# Searching crystals of space group P3m1 that contain selenium for a wanted net spin moment per atom

Here is how I searched 9 crystals of space group P3m1 that contain selenium for a net spin moment per atom of 0.308 μB, within 0.009 μB. The runs used r2SCAN in VASP, one candidate at a time. Before these runs, the structures were relaxed with a different method, rev-vdW-DF2.

The table lists the density of states near the Fermi level of every candidate. These values come from earlier calculations.

\begin{tabular}{lr}
\hline
candidate & DOS within 0.2 eV of the Fermi level (states/eV per atom) \\
\hline
VPtSnSe6 & 0.33 \\
ReSnSe2S2 & 0.41 \\
Cr2PtTe4Se2 & 0.37 \\
Re2Te3Se & 0.46 \\
ReWTeSe3 & 0.33 \\
VMoTeSe3 & 0.16 \\
FeWSeS3 & 0.41 \\
ReMoTeSe3 & 0.36 \\
VSnSe2S2 & 0.35 \\
\hline
\end{tabular}

The choice follows a trend seen for crystals of space group P3m1 that contain selenium: where the density of states near the Fermi level is higher, the net spin moment per atom is mostly larger too.

First up was ReMoTeSe3. The result was 0.140 μB. That falls short. A crystal with a higher density of states near the Fermi level should help, so I ran Re2Te3Se, whose density of states near the Fermi level is 0.46 states/eV per atom. It gave 0.302 μB. This one fits, so I stopped here.